# Screening crystals that contain tantalum by formation energy

Which of these 14 crystals that contain tantalum reaches a formation energy of -1.187 eV/atom, within 0.100 eV/atom? We find out by running SevenNet-l3i5 in SevenNet 0.13.0 on one candidate after another.

From earlier calculations we already know the mean nearest-neighbour distance of each candidate:

| candidate | structure | mean nearest-neighbour distance (Å) |
|---|---|---|
| ScTaRu2 | Heusler | 2.76 |
| TaNbCo9Mo | R3m | 2.48 |
| Ti2TaNb2N5 | C2/m | 2.14 |
| Ta3Si2Ge4 | C2 | 2.61 |
| Ta2Se5 | Cmmm | 2.52 |
| TaZn2 | cubic Laves | 2.66 |
| CaTaNb2O6 | Amm2 | 2.07 |
| Ca2TaBiO6 | P2_1/c | 2.12 |
| LiTa2CuO6 | R3 | 1.98 |
| LaScTa2O8 | C222 | 2.03 |
| Sr4Ta2AlGaO12 | P4/m | 2.11 |
| TaNbMoC3 | I4mm | 2.20 |
| Ta2Nb3N5 | P-6m2 | 2.24 |
| ScTaGe2O6 | Fm-3m | 2.15 |

For crystals that contain tantalum, earlier results suggest a simple rule: a larger mean nearest-neighbour distance mostly means a higher formation energy. We follow it here.

Starting with Ta2Se5, we get -0.425 eV/atom. Above the target, so we choose Ta2Nb3N5, whose mean nearest-neighbour distance of 2.24 Å is smaller, and obtain -1.144 eV/atom. This is the crystal we were looking for, found after two runs.